For Ge4Te3Se (Pm), we look for the pressure that gives a volume per atom of 23.56 Å³, to within 0.20 Å³. Each run is an HSE06 calculation in VASP 6.6.1. The choice is restricted to 0, 2, 4 and 6 GPa, since these are the only settings at which a run can be made.

The search opens with a run at 0 GPa, which gives 26.62 Å³. So far the value is too high. Physics gives a clear hint here: pressure lowers the volume per atom. Following that hint, we move to 4 GPa and obtain 24.28 Å³. By a straight-line estimate from the two latest runs, we need about 5.2 GPa. The closest setting is 6 GPa, which gives 23.50 Å³. This result lies within the tolerance, which completes the search.